The elastic constant C44 of crystals of two elements and the search for a target value

Sought: a crystal among 8 crystals of two elements with an elastic constant C44 of 289.92 GPa, to within 4.00 GPa. Calculations use SevenNet-0 in SevenNet, one candidate after another.

Each candidate's mean nearest-neighbour distance is known from earlier calculations and appears in the following table.

| candidate | mean nearest-neighbour distance (Å) |
|---|---|
| ScN (rock salt) | 2.2562 |
| ZnCu (CsCl type) | 2.5639 |
| PdAs2 (Pa-3) | 2.4849 |
| Li3Sb (Fm-3m) | 2.8339 |
| Ta3Nb (P4/mmm) | 2.8758 |
| ZrV2 (cubic Laves) | 2.7518 |
| ZnTe (wurtzite) | 2.6772 |
| AlN (rock salt) | 2.0319 |

Among crystals of two elements, a larger mean nearest-neighbour distance mostly goes with a lower elastic constant C44, according to earlier results. The choice of candidate follows this. The search starts with ScN, which gives 108.18 GPa. That lies below the target. Choosing a smaller mean nearest-neighbour distance leads to AlN, at 2.0319 Å, which gives 290.53 GPa. This crystal meets the target within the tolerance, which ends the search.